The question is which of 15 crystals that contain strontium has a Debye temperature of 163.2 K, within 20.0 K. The Debye temperature is calculated with PET-OMat-S in UPET, for one candidate at a time. The table below lists the volume per atom of each candidate. These values come from earlier calculations.

```json
[
  {"candidate": "SrLaPd4Ge4", "structure": "P4/mmm", "volume per atom (Å³)": 20.144},
  {"candidate": "SrMg2Bi2", "structure": "P-3m1", "volume per atom (Å³)": 32.887},
  {"candidate": "SrZn3Ga", "structure": "I4mm", "volume per atom (Å³)": 20.890},
  {"candidate": "SrCoGe2O6", "structure": "C2/c", "volume per atom (Å³)": 13.056},
  {"candidate": "SrZrO3", "structure": "cubic perovskite", "volume per atom (Å³)": 14.539},
  {"candidate": "Sr2GaSbO6", "structure": "Fm-3m", "volume per atom (Å³)": 12.719},
  {"candidate": "SrLiAl2InP4", "structure": "P-42m", "volume per atom (Å³)": 24.000},
  {"candidate": "Sr2Ca2GeSn", "structure": "Pmn2_1", "volume per atom (Å³)": 33.200},
  {"candidate": "Ba2SrSi6", "structure": "P-3m1", "volume per atom (Å³)": 25.025},
  {"candidate": "Sr4GeBr4", "structure": "P-43m", "volume per atom (Å³)": 41.940},
  {"candidate": "SrAlGa3", "structure": "I-4m2", "volume per atom (Å³)": 21.724},
  {"candidate": "NaSrInHg", "structure": "P4/mmm", "volume per atom (Å³)": 30.122},
  {"candidate": "BaSrHf2O6", "structure": "P4/mmm", "volume per atom (Å³)": 14.498},
  {"candidate": "SrAg2S2", "structure": "I4_1/amd", "volume per atom (Å³)": 24.495},
  {"candidate": "Sr4H4Br3Cl", "structure": "I4mm", "volume per atom (Å³)": 21.848}
]
```

Among crystals that contain strontium, the volume per atom and the Debye temperature mostly move in opposite directions. So a larger volume per atom points to a lower Debye temperature. This guides the next choice.

The first calculation is for Ba2SrSi6. Its Debye temperature is 339.6 K. Since this is too high, Sr2Ca2GeSn is chosen next. Its volume per atom, 33.200 Å³, is larger. It gives 231.9 K. The result is too high. The next candidate is Sr4GeBr4, with a larger volume per atom of 41.940 Å³. It gives 107.8 K. The wanted volume per atom lies between 33.200 Å³ and 41.940 Å³, judging by the results and the rule that guided the search. No untried candidate falls in this range. The search therefore ends here, after three runs. The closest value was 107.8 K, for Sr4GeBr4.